Finding a wanted minimum direct gap among crystals that contain copper

Which of 10 crystals that contain copper has a minimum direct gap of 1.252 eV, within 0.070 eV? Each candidate is calculated in turn. The calculations use PBE in CP2K. All structures had first been relaxed with PBEsol. For all candidates, the mean atomic mass is known in advance. The values follow.

```
candidate   structure  mean atomic mass (u)
NaLi2CuO2        I4mm                 22.07
ScGaCu2O4        C2/m                 38.22
ScInCu2O4        C2/m                 43.86
AlIn2Cu3O6      P-3m1                 45.27
Y2TlCuS4         Cmcm                 71.75
InCuSn2P4         I-4                 67.46
CuH2ClO          Cmcm                 23.40
KTiCuN2         P-4m2                 35.70
ScAlCu2O4        C2/m                 32.88
GaIn3Cu4O8       P2/m                 49.77
```

Earlier results for crystals that contain copper show a trend. Those with a higher mean atomic mass mostly have a smaller minimum direct gap. This guides the choice. The rule applies only to crystals that contain copper.

The opening candidate is AlIn2Cu3O6, with a result of 1.038 eV. The result is below the target. So a crystal with a lower mean atomic mass comes next: ScGaCu2O4, at 38.22 u. It yields 1.286 eV. This is the crystal sought. The search is complete.